Selecting one of the crystals of space group I-4 by its mean nearest-neighbour distance

Among 12 crystals of space group I-4, I searched for one whose mean nearest-neighbour distance equals 2.48 Å to within 0.03 Å, using PET-OMat-S calculations in UPET 0.3.1, one candidate at a time. The table below gives the known mean atomic mass for every candidate.

```
candidate    mean atomic mass (u)
Al2HgS4                     54.68
GaInCu2Te4                 102.75
MgZnCd2S4                   55.34
ZnAg2SiTe4                 102.45
HfGe5N8                     46.69
Hf2NbAlO8                   50.41
Li2CdSiSe4                  58.78
In2CuAgS4                   66.16
CdCuAgSnSe4                 89.80
Ga4Si2SeS                   55.76
ZrZnCu2Se4                  74.95
ZnCu2SiSe4                  67.06
```

Among crystals of space group I-4, a higher mean atomic mass has mostly gone with a larger mean nearest-neighbour distance in earlier results, and I chose candidates accordingly.

1. The mean nearest-neighbour distance of Hf2NbAlO8, the first candidate, is 1.91 Å.
2. To raise the result, I turned to GaInCu2Te4, which has a higher mean atomic mass of 102.75 u. Its result is 2.64 Å.
3. Drawing a straight line through the two most recent results gives a mean atomic mass of roughly 91.28 u. I therefore calculated CdCuAgSnSe4 (89.80 u), the nearest candidate left, and obtained 2.52 Å.
4. The value is above the target. Moving to a lower mean atomic mass, I calculated ZrZnCu2Se4, whose mean atomic mass is 74.95 u, and found 2.46 Å.

The search therefore ends here, with this crystal as the one sought.